The task is to find the pressure that brings the lattice parameter c of Na6CS (Pmmm) to 8.1734 Å, within 0.0200 Å, using PET-MAD-S 1.6 in UPET. Our options for the calculation are 0, 1.5, 3 and 4.5 GPa. Any answer has to be one of these.

We start at 4.5 GPa and get 7.9516 Å.

So far the result is too low. We know that pressure usually shortens the lattice parameters. That points us to 1.5 GPa, which comes out at 8.1843 Å.

Here the result is inside the tolerance, and the search is done after two runs.

To get exactly 8.1734 Å, interpolation between the runs suggests about 1.64 GPa.